## Finding the biaxial strain in the (001) plane that gives Ga5Sb2As3 (Cm) a set mean nearest-neighbour distance

We calculate the mean nearest-neighbour distance of Ga5Sb2As3 (Cm) with PBEsol in VASP at several values of the biaxial strain in the (001) plane until it equals 2.450 Å within 0.002 Å. The calculations can be run at -3.6, -2.4, -1.2 and 0 % and at no other setting.

At −2.4 %: 2.463 Å.

The value is too high. Since stretching a crystal usually moves its atoms apart, the next setting is −3.6 %, which gives 2.450 Å. This matches 2.450 Å within the tolerance. The search ends after two runs.